The search looks for the pressure that brings the density of BeO (wurtzite) to 3.21 g/cm³ within 0.01 g/cm³, using LDA calculations in ABINIT. Only the settings 0, 3, 6 and 12 GPa are available for runs.

A first run at 3 GPa yields 3.17 g/cm³. The value is too low, and pressure raises the density. The next setting is therefore 12 GPa, with a result of 3.28 g/cm³. The linear estimate from the last two runs is about 6.3 GPa. The next run uses the nearest available setting, 6 GPa, and gives 3.21 g/cm³. With this result inside the tolerance, the search for 3.21 g/cm³ is complete.